### A crystal with the chosen formation energy among crystals of space group P2_1/c that contain carbon

I am looking for a crystal among 8 crystals of space group P2_1/c that contain carbon whose formation energy is 0.5714 eV/atom, within 0.0200 eV/atom. Each candidate is calculated in turn with HSE06+D3(BJ) in the unnamed code. Earlier calculations already give the volume per atom for every candidate. These values are collected in the following table.

```json
[
  {"candidate": "TeH4CN2", "volume per atom (Å³)": 14.301},
  {"candidate": "H3C4O", "volume per atom (Å³)": 10.291},
  {"candidate": "H3SeC4", "volume per atom (Å³)": 11.954},
  {"candidate": "ZnH10C10Br4N2", "volume per atom (Å³)": 13.527},
  {"candidate": "As2TeH4C", "volume per atom (Å³)": 18.111},
  {"candidate": "H3C4S", "volume per atom (Å³)": 11.499},
  {"candidate": "ZnH10C10N2F4", "volume per atom (Å³)": 9.791},
  {"candidate": "TeH3C4", "volume per atom (Å³)": 13.005}
]
```

Earlier results for crystals of space group P2_1/c that contain carbon show that those with a larger volume per atom mostly have a higher formation energy. This guides the choice of the next candidate.

The calculation for H3SeC4, the first candidate, gives 0.1401 eV/atom. Below target. The next choice is TeH4CN2, with a larger volume per atom of 14.301 Å³, giving −0.0779 eV/atom. TeH4CN2 does not follow the rule of thumb: its result moved away from the target. So volume per atom is not the whole story. The search goes on. Since the value is too low, a larger volume per atom is needed. As2TeH4C has 18.111 Å³ and gives 0.5804 eV/atom. The search is complete after three runs, since this crystal is the one that was looked for.